Finding the biaxial strain in the (0001) plane at which ZnSe (wurtzite) reaches a set minimum direct gap

The task is to find the biaxial strain in the (0001) plane at which ZnSe (wurtzite) has a minimum direct gap of 1.26 eV, within 0.01 eV. The runs use PBEsol in FLEUR. Only the following settings are available: 0, +1, +2 and +3 %.

At 0 %, the first run gives 1.28 eV. At the outermost setting the value was already too high. The remaining settings therefore all lie on one side, and +1 % comes next, giving 1.26 eV. This is within the tolerance, so the search ends here.